# Dependence of the maximum gap near the Fermi level of Ga4AsP3 (Pmm2) on share of Ga replaced by Sn

The share of Ga replaced by Sn is varied until the calculated maximum gap near the Fermi level of Ga4AsP3 (Pmm2) comes within 0.04 eV of 1.20 eV. All runs use LDA in VASP 6.6.1. The setting can take only the values 0, 6.25, 12.5 and 25 %, and no others are available for calculation.

The first run, at 25 %, gives 0.41 eV. The value from the first run was too low, and that run already used an extreme setting. So the search can only go one way. 6.25 % comes next and gives 1.06 eV. A straight line through the last two runs reaches the target at about 2.2 %. The nearest available setting, 0 %, gives 1.21 eV. This result lies within the tolerance, and the search ended.